Target: a density of 6.527 g/cm³ for ZrHfGe2O8 (I-4m2), to within 0.020 g/cm³, by varying the biaxial strain in the (001) plane. Calculations were done with SevenNet-l3i5 in SevenNet 0.13.0. Calculations can only be run at the following settings: -4.5, -3, -1.5 and 0 %.

We started at 0 %, which gives 6.259 g/cm³. The value so far is too low. Since stretching a crystal usually lowers its density, the next run uses -1.5 %, which gives 6.387 g/cm³. The last two points, joined by a straight line, meet the target at about -3.1 %. We used -3 %, the nearest setting, which gives 6.516 g/cm³. That meets the tolerance, and the search finishes after three runs.